Using vdW-DF-cx in SIESTA, I calculated the mean nearest-neighbour distance for one candidate at a time, to find which of 10 crystals that contain indium reaches 2.1144 Å within 0.0300 Å. For all candidates the mean atomic mass was already available, as follows:

```
candidate           mean atomic mass (u)
InSb (rock salt)                     118
ScInGe2Te5 (P3m1)                    105
VInP2Cl2 (P-6m2)                      50
InP (wurtzite)                        73
InBiO3 (C2/m)                         74
Al2InNi (P2/m)                        57
Li2InNi (F-43m)                       47
In2AsP (R3m)                          84
MgIn2O4 (spinel)                      45
LaIn3 (Cu3Au type)                   121
```

For crystals that contain indium, earlier results indicate that the mean nearest-neighbour distance is mostly larger where the mean atomic mass is higher. The choice of candidates followed this.

Starting with InSb, I obtained a mean nearest-neighbour distance of 3.0451 Å.

The result being too high, the next candidate was MgIn2O4, which has a lower mean atomic mass (45 u). It gave 2.1014 Å.

This crystal is therefore the one sought, found after two runs.